The question is this. At which pressure does the band gap of NaCl (rock salt) reach 8.480 eV, within 0.020 eV? Calculations with G0W0@PBE in ABINIT 10.8.3 will answer it. The crystal structures had been relaxed beforehand with r2SCAN. Runs are possible at 0, 1, 2, 3 and 4 GPa, and at no other setting.

At 0 GPa, the starting point, the value is 8.136 eV.

The value from the first run is too low. That run used the outermost setting, so nothing lies further in that direction. We therefore turn to 2 GPa, and obtain 8.399 eV.

The last two runs define a straight line. It meets the target at roughly 2.6 GPa. The closest setting available is 3 GPa, with a result of 8.475 eV.

This meets the target. At 3 GPa, the value is 8.475 eV, close enough to 8.480 eV. The search took three runs.